The minimum direct gap of crystals that contain zinc and the search for a specified value

The task is to identify which of 14 crystals that contain zinc has a minimum direct gap of 1.777 eV, within 0.080 eV. The minimum direct gap is calculated with MS2 in VASP, one candidate at a time. Structural relaxation was carried out beforehand with a different method, r2SCAN. As a basis for the selection, the table lists the previously known mean atomic mass of each candidate.

| candidate | mean atomic mass (u) |
|---|---|
| Zn3Te2Se (Imm2) | 88.4 |
| Zn2SiGeN4 (Pc) | 35.9 |
| Zn2CdSeS2 (I-4m2) | 64.4 |
| ZnAlGaSe4 (I-4) | 68.3 |
| Zn4Te3Se (P-4m2) | 90.4 |
| Zn2As2O7 (C2/m) | 35.7 |
| Zn2SiGeSb4 (Pc) | 89.8 |
| ZnCd6Te6Se (Cm) | 113.2 |
| MgZnTe2 (R3m) | 86.2 |
| Zn2SeS (P3m1) | 60.4 |
| Zn5HgTe6 (Cm) | 107.8 |
| Mg6ZnO7 (R-3m) | 23.1 |
| ZnSe (P6_3mc) | 72.2 |
| Zn2SiGeAs4 (Pc) | 66.4 |

For crystals that contain zinc, earlier results indicate that the minimum direct gap is mostly smaller where the mean atomic mass is higher. This trend is used to choose the next candidate.

Zn2SiGeN4 is calculated first. Its minimum direct gap is 2.856 eV.

Since the result is too high, the search moves to a higher mean atomic mass. The candidate Zn2SiGeAs4, whose mean atomic mass is 66.4 u, gives 1.085 eV.

The last two results, joined by a straight line, point to a mean atomic mass of about 54.5 u. Calculation for the nearest remaining candidate, Zn2SeS with 60.4 u, returns 1.801 eV.

This crystal therefore meets the target of 1.777 eV, and the search concludes after three runs.